Tuning the volume per atom of Ge2TeS (Cm) through the biaxial strain in the (001) plane

The aim of this part of the work was to locate the biaxial strain in the (001) plane for which the volume per atom of Ge2TeS (Cm) equals 25.86 Å³ within a tolerance of 0.06 Å³. The calculations were carried out with SevenNet-0 in SevenNet 0.13.0. Since runs are possible only at -2, -1, 0, +1 and +2 %, the answer is restricted to these values.

Starting at 0 %, we obtain 26.13 Å³. It is known that stretching a crystal usually gives it more volume. As the current result was too high, this pointed to −1 % as the next setting, and the run there gave 25.83 Å³.

The result is thus within the tolerance, and the search concluded after two runs in total. If one interpolates between the runs, the target of exactly 25.86 Å³ is reached near −0.90 %.